A search among crystals of space group R3m for a crystal with a given volume per atom

This protocol describes a search through 15 crystals of space group R3m for a volume per atom of 26.89 Å³, within 0.60 Å³. The candidates are calculated one by one with MACE at the MACE-MPA-0 level.

The following table gives the known mean atomic mass of the candidates.

```
candidate	mean atomic mass (u)
ZnBeSe2	58.08
Hf2Ti2N3	70.68
Zn7Se5S2	65.47
TaNb3CO3	64.96
TiV2Si2C5	26.60
Zn2TeS	72.60
Ga7As3P4	59.77
ZrRuSnPbO6	61.42
AlHO2	15.00
CaMgSO	28.11
AlIn3P4	61.92
YInSeO	74.67
Mg2Zn2CdS5	45.21
MgTiO3	24.03
SrZrPI	84.18
```

For crystals of space group R3m, earlier results indicate that the volume per atom is mostly larger when the mean atomic mass is higher. The next candidate is chosen with this in mind. Run 1: AlHO2, which gives 8.03 Å³. The result is below the target. We therefore choose a candidate with a higher mean atomic mass, namely YInSeO (74.67 u), and obtain 23.46 Å³. That is too low, so a crystal with a higher mean atomic mass is next: SrZrPI, with a mean atomic mass of 84.18 u. It gives 27.19 Å³. This value matches the target of 26.89 Å³, so the crystal is the one sought, and we stop here.